PBE calculations in VASP, one candidate at a time, are used to find which of 9 crystals of four elements reaches a mean nearest-neighbour distance of 2.26 Å within 0.04 Å. Already known for all candidates is the mean atomic mass, shown below.

\begin{tabular}{lrr}
\hline
candidate & structure & mean atomic mass (u) \\
\hline
Ba8Bi2AsP & Amm2 & 135.2 \\
Y2ZrHfO7 & Imma & 50.9 \\
Li3Cd3Ag6Sn4 & Cm & 92.5 \\
LiHf2GaO6 & P4/mmm & 53.0 \\
MgZrB2O6 & R-3 & 23.3 \\
Cu3AsP2Cl2 & Fmm2 & 49.8 \\
Al3Ga3As4P2 & P-4m2 & 54.3 \\
Cs2NaScF6 & P4/mmm & 44.8 \\
HfTi2MoO8 & P422 & 41.5 \\
\hline
\end{tabular}

For crystals of four elements, earlier results link a higher mean atomic mass mostly to a larger mean nearest-neighbour distance. This guides the selection.

The calculation begins with MgZrB2O6 and yields 1.54 Å. Too low. A higher mean atomic mass is needed, so Al3Ga3As4P2 (mean atomic mass 54.3 u) is calculated, giving 2.44 Å. Linear estimation suggests a mean atomic mass of about 48.1 u. Among those left, Cu3AsP2Cl2 (49.8 u) is closest, with a result of 2.31 Å. This is too high, so a crystal with a lower mean atomic mass follows: Cs2NaScF6 (44.8 u), giving 2.29 Å. This is the crystal sought, found after four runs.